Looking among crystals of space group Fm-3m for a given band gap

I look among 8 crystals of space group Fm-3m for one with a band gap of 2.11 eV, to within 0.10 eV. Each candidate is calculated in turn with AM05 in SIESTA 5.4.2. The geometries come from an earlier relaxation with PBEsol.

For all candidates the mean atomic mass is known beforehand, as listed here:

| candidate | mean atomic mass (u) |
|---|---|
| Sr2CdOsO6 | 57.39 |
| LaScAl2O6 | 33.38 |
| Sr2RuBiO6 | 58.13 |
| LaAl2BiO6 | 49.78 |
| Sr2TiBiO6 | 52.81 |
| Sr2ZrTiO6 | 41.03 |
| SrCaZr2O6 | 40.61 |
| MnFeNi6 | 57.87 |

For crystals of space group Fm-3m, earlier results suggest that the band gap is mostly smaller where the mean atomic mass is higher. I pick candidates on that basis.

1. I start with Sr2ZrTiO6: 2.38 eV.
2. That is above the target. I move to a higher mean atomic mass and take LaAl2BiO6 (49.78 u), which gives 2.16 eV.

It matches 2.11 eV within the tolerance, so this is the crystal I wanted.